## Finding a crystal with a chosen density of states near the Fermi level among crystals of space group R3m that contain antimony

There are 8 crystals of space group R3m that contain antimony to choose from. We look for one with a density of states near the Fermi level of 0.16 states/eV per atom, within 0.01 states/eV per atom. The density of states near the Fermi level is calculated with AM05 in VASP 6.6.1, one candidate at a time. These calculations start from structures relaxed with r2SCAN. The mean atomic mass is already known for each candidate. The table lists it.

| candidate | mean atomic mass (u) |
|---|---|
| CuSbSe2 | 86 |
| In2Au2PdSb | 142 |
| In2CuAu2Sb | 135 |
| CuSbS2 | 62 |
| GaIn3Sb2P2 | 90 |
| LaLuBiSb | 161 |
| In2Au2SnSb | 144 |
| CuSbTe2 | 110 |

For crystals of space group R3m that contain antimony, earlier results link two properties. A higher mean atomic mass mostly comes with a lower density of states near the Fermi level. We pick candidates with this in mind.

In2Au2PdSb is calculated first. Its density of states near the Fermi level is 0.43 states/eV per atom. Too high. We move to a higher mean atomic mass and choose LaLuBiSb (161 u). The result is 0.16 states/eV per atom. The tolerance is met. We have found the crystal we were looking for.